In this example we search among 12 crystals of four elements. The goal is a transverse speed of sound of 1.90 km/s, within 0.10 km/s. We run SevenNet-l3i5 calculations in SevenNet, one candidate after another. Earlier calculations give the volume per atom of each candidate. The table below lists these values.

| candidate | structure | volume per atom (Å³) |
|---|---|---|
| Sc2AlBiO6 | R3 | 11.892 |
| Li2NbSbO6 | P4/m | 11.646 |
| NaLiTa2O6 | R32 | 11.626 |
| AlInCdO4 | R3m | 12.726 |
| Sc2GaInO6 | R3 | 11.813 |
| Ti2NbCN2 | P3m1 | 10.270 |
| ZrWMo2N4 | P-3m1 | 10.819 |
| Hf2SiGeO8 | I-4 | 10.220 |
| AlGa5PN5 | Cm | 12.720 |
| Ti4TaAlGa4 | C2/m | 15.983 |
| GaNiAgPd | Cm | 14.897 |
| Al2In2Sb3As | Pmm2 | 31.362 |

We can use earlier results for crystals of four elements. In these, a larger volume per atom usually comes with a lower transverse speed of sound. So the volume per atom helps us choose. First we calculate AlInCdO4. The result is 2.58 km/s. The target is lower than this. We move to a crystal with a larger volume per atom. That is Ti4TaAlGa4, at 15.983 Å³. The result is 2.07 km/s. The value lies above the target. The next candidate should have a larger volume per atom. Al2In2Sb3As has 31.362 Å³, and it gives 1.90 km/s. This is the crystal we were looking for. The search stops here.